Which of 9 crystals that contain tin has a band gap of 0.86 eV, within 0.10 eV? The band gap is calculated with r2SCANh in VASP, one candidate at a time. Structures used here were relaxed beforehand with PBEsol.

For guidance, the known mean atomic mass of each candidate appears in the following table.

```
candidate              mean atomic mass (u)
Cs2SnF6 (P-3m1)                          55
ZnCdCu4Sn2S8 (P-42m)                     58
SiSn (wurtzite)                          73
Si2GeSn (Cm)                             62
HfSnO4 (P-4m2)                           60
Mg4SiGeSn2N8 (P1)                        34
ZrSnPb2O6 (P4/mmm)                       72
SnO2 (P6_3/mmc)                          50
ZrNiSn (half-Heusler)                    90
```

Among crystals that contain tin, earlier results show that a higher mean atomic mass mostly goes with a smaller band gap, and the choice follows this.

The first candidate is ZnCdCu4Sn2S8, and its band gap comes out as 0.99 eV. With the value too high, Si2GeSn is tried next for its higher mean atomic mass of 62 u. Result: 0.98 eV. Above target, so the search moves to a higher mean atomic mass: ZrSnPb2O6 at 72 u gives 3.58 eV. Contrary to the rule of thumb, ZrSnPb2O6 takes the result away from the target, showing that mean atomic mass is not the whole story. Searching continues. Since the result exceeds the target, ZrNiSn follows, with a higher mean atomic mass of 90 u, and yields 0.90 eV. That matches the target of 0.86 eV, so this is the crystal the search was looking for. Total: four runs.